**Reaching a chosen density in SiGe3O8 (C2) by adjusting the biaxial strain in the (010) plane**

At which biaxial strain in the (010) plane does SiGe3O8 (C2) attain a density of 3.48 g/cm³, within 0.01 g/cm³? PBE calculations in Quantum ESPRESSO address this. Runs are available at -2.4, -1.6, -0.8 and 0 % and at no intermediate values.

We start at 0 % and obtain 3.35 g/cm³. Because stretching a crystal usually lowers its density, a result that is too low points to -1.6 % as the next setting. This run gives 3.43 g/cm³. The linear estimate from the last two runs is about -2.60 %. At -2.4 %, nearest to it, the result is 3.48 g/cm³. Since this matches the target of 3.48 g/cm³ within the tolerance, no further runs are needed.